The volume per atom of MgO (rock salt) as a function of strain along [111] under uniaxial stress

This section follows a search for the strain along [111] under uniaxial stress at which the volume per atom of MgO (rock salt) equals 9.385 Å³ within 0.008 Å³, using rSCAN in GPAW. The calculations can only be run at the following settings: 0, +0.75, +1.5 and +2.25 %.

At 0 %, the starting point, the result is 9.280 Å³. As stretching a crystal usually gives it more volume, and the present value is too low, the search moves towards +0.75 %. With this setting we obtain 9.330 Å³. A straight line through the last two runs reaches the target at about +1.57 %. The nearest setting available is +1.5 %, which gives 9.382 Å³. Since this lies within the tolerance, no further runs are needed. In total the search took three runs.